At which strain along [0001] under uniaxial stress does the minimum direct gap of La2LuY3O9 (P3m1) reach 3.957 eV, give or take 0.006 eV? Calculations with AM05 in VASP can answer that. The crystal structures were relaxed beforehand with r2SCAN, a different method from the one used for these values. The possible settings are -3.6, -2.4, -1.2 and 0 %. Runs at other values are not an option.

The search opens at 0 %, with a result of 4.075 eV. The opening run sat at one end of the range of settings, and its value was too high. With only one direction left to explore, we move to -1.2 %, which produces 4.037 eV.

The linear estimate from the last two runs is about -3.7 %. The nearest setting to that is -3.6 %, and the run there gives 3.956 eV. This meets the target of 3.957 eV within the tolerance, so no further runs are needed. In all, the search took three runs.

For reference, here are all the runs, in the order they were carried out.

```
strain (%)	minimum direct gap (eV)
0	4.075
-1.2	4.037
-3.6	3.956
```